The aim is to find the thickness of a film with (11-20) faces that gives AlBAs2 (R3m) a mean nearest-neighbour distance of 2.1390 Å, within 0.0020 Å. This is worked out with a series of calculations using LDA in GPAW. Runs are possible at 5.5, 9.1, 12.8 and 16.4 Å, and at no other settings.

A first calculation at 5.5 Å yields 2.0690 Å. The opening run sat at one end of the range of settings, and its value was too low. With only one direction left to explore, we move to 12.8 Å, which produces 2.1378 Å. This is close enough to the target of 2.1390 Å, and the search stops.